For ScAl2BiO6 (R3), I'm looking for the strain along [1-100] under uniaxial stress that gives a mean nearest-neighbour distance of 1.941 Å ± 0.001 Å, using PET-MAD-S 1.6+D3(BJ) in UPET 0.3.1. For this check, the available settings are -1.6, -0.8, 0, +0.8 and +1.6 %, so the answer has to come from one of those.

At +0.8 % the result is 1.947 Å. Stretching a crystal usually moves its atoms apart. Given that the value is too high, 0 % is the sensible next setting, and it gives 1.946 Å.

Still short of the target in the right direction, so I continued to -0.8 % and got 1.941 Å. Good enough. The search ends here, after three runs in total.

All runs described above are collected in the table below, in run order.

```
strain (%)  mean nearest-neighbour distance (Å)
0.8                                       1.947
0                                         1.946
-0.8                                      1.941
```